We want to find the biaxial strain in the (0001) plane at which Li2TaAsO6 (R3) attains a volume per atom of 9.68 Å³, to within 0.02 Å³. This is done with a series of calculations using PET-OMat-S in UPET. The settings available for the runs are limited to -1.2, 0, +1.2 and +2.4 %.

The first run, at 0 %, gives 9.85 Å³. The result up to this point is too high. It is known that stretching a crystal usually gives it more volume, so the setting has to be shifted accordingly, and with -1.2 % the calculation gives 9.68 Å³. This lies within the tolerance of the target, so the search ends here.